The question here is at which pressure the mean nearest-neighbour distance of HfTaMoC3 (P-3m1) reaches 2.183 Å, within 0.002 Å. We answer it with r2SCAN calculations in GPAW 26.7.0. The set of settings that can be run is fixed to 0, 5, 10, 15 and 20 GPa.

We start at 0 GPa and get 2.224 Å. Running 5 GPa next gives 2.212 Å. This setting was chosen because the value was too high and pressure usually brings the atoms closer together. A straight line through the last two runs reaches the target at about 17.1 GPa. The nearest available setting is 15 GPa, which gives 2.192 Å. Drawing a straight line through the last two points puts the target near 19.5 GPa. We run at 20 GPa, the closest setting we can use, and get 2.182 Å. The result falls within the tolerance, which completes the search.

For reference, here are all of the runs from this section in the order they were made.

```
pressure (GPa)	mean nearest-neighbour distance (Å)
0	2.224
5	2.212
15	2.192
20	2.182
```